The search is among 10 crystals that contain indium. The target is an effective electron mass of 0.12 mₑ, within 0.01 mₑ. Calculations are made singly, with LDA in GPAW 26.7.0. The crystal structures were relaxed beforehand with PBE. This is a different method. For each candidate, band gap has already been calculated. The results are given in the table.

| candidate | band gap (eV) |
|---|---|
| Al3InAs2P2 (Pm) | 1.0 |
| MgAlInS4 (Imma) | 1.5 |
| ScAlGa6In4N12 (Cm) | 0.6 |
| GaInHgTe4 (I-4) | 0.5 |
| ZnIn2SiO6 (R-3) | 1.5 |
| Ga3In4BN8 (Pm) | 0.3 |
| AlGa2InP4 (Pm) | 1.1 |
| YInN2 (R-3m) | 1.4 |
| InPS4 (I-4) | 2.1 |
| ScInO3 (R3c) | 2.6 |

For crystals that contain indium, earlier results indicate that band gap and effective electron mass mostly rise together. The candidates are chosen with this in mind.

First, Ga3In4BN8 is calculated. The result is 0.07 mₑ. Too low a value is found. Next comes ScAlGa6In4N12, whose band gap is larger, at 0.6 eV. The result is 0.11 mₑ. This is the crystal that was looked for, and the search ends.